Calculations with r2SCAN in GPAW 26.7.0 are used to locate the pressure at which the mean nearest-neighbour distance of CdF2 (fluorite) equals 2.304 Å to within 0.001 Å. Runs are available only at 0, 1.5, 3 and 4.5 GPa.

The search starts at 0 GPa, where the value is 2.332 Å.

The result so far is too high. Since pressure usually brings the atoms closer together, the next run uses 3 GPa, which gives 2.313 Å.

A linear estimate from the last two runs puts the target near 4.4 GPa. The closest setting available is 4.5 GPa, and it yields 2.304 Å.

The value falls inside the tolerance, and the search ends here.